**The minimum direct gap of crystals of four elements: a targeted search**

We look for a crystal among 8 crystals of four elements whose minimum direct gap is 2.05 eV, to within 0.10 eV. Each candidate is calculated separately with HSE06@PBE, using GPAW 26.7.0. All structures come from a preceding relaxation carried out with PBEsol. We already know the mean atomic mass of all candidates, as listed here.

| candidate | structure | mean atomic mass (u) |
|---|---|---|
| Ca2TaAlO6 | P4/mmm | 38 |
| KCNO | R3m | 20 |
| Al2Ga2As3P | P-4m2 | 56 |
| GaB2SbAs2 | I-4m2 | 60 |
| LiBeAgS2 | I-4m2 | 38 |
| NaAgIBr | R3m | 84 |
| YNbSi2O8 | I-4m2 | 30 |
| ZrHfGe2O6 | P4/mmm | 51 |

Among crystals of four elements, a higher mean atomic mass mostly goes with a smaller minimum direct gap, as earlier results show. We use this to choose which candidate to calculate. The first candidate is GaB2SbAs2. Its minimum direct gap comes out as 0.91 eV. We are below the target and go to a lower mean atomic mass: the calculation for Ca2TaAlO6, with a mean atomic mass of 38 u, yields 4.21 eV. Linear estimate from the last two points: a mean atomic mass of about 52 u. The closest remaining candidate is ZrHfGe2O6, at 51 u, and it yields 2.81 eV. The last two results, on a straight line, point to a mean atomic mass of roughly 58 u. Among those left, Al2Ga2As3P is closest (56 u). Result: 1.93 eV. At this point the protocol stops. The rule we followed, together with the results collected so far, places the mean atomic mass of the wanted crystal between 51 u and 56 u. No candidate that remains untried has a mean atomic mass in that interval. The nearest value we obtained was 1.93 eV, for Al2Ga2As3P.